# Finding the biaxial strain in the (0001) plane that gives Al3GaO6 (R3) a chosen minimum direct gap

Using HSE06@PBE in GPAW 26.7.0, we look for the biaxial strain in the (0001) plane that gives Al3GaO6 (R3) a minimum direct gap of 6.555 eV, within 0.060 eV. The structures used here are not relaxed with the present method but had been relaxed earlier with PBEsol. For this question the available settings are -1, 0, +1 and +2 %, and the answer must be drawn from among them.

The first run, at 0 %, gives 6.707 eV. The value is too high. Since one run alone does not show which way to go, we make a second at +2 %, which gives 6.124 eV. The results at 0 % and +2 % now bracket the target. A run at +1 %, between them, gives 6.414 eV. Here the search finds no suitable setting. The target of 6.555 eV falls between the results for 0 % and +1 %, yet both miss it by more than the tolerance. The best available choice is +1 %, with 6.414 eV. Linear interpolation between the two results suggests the target would be met at about +0.5 %.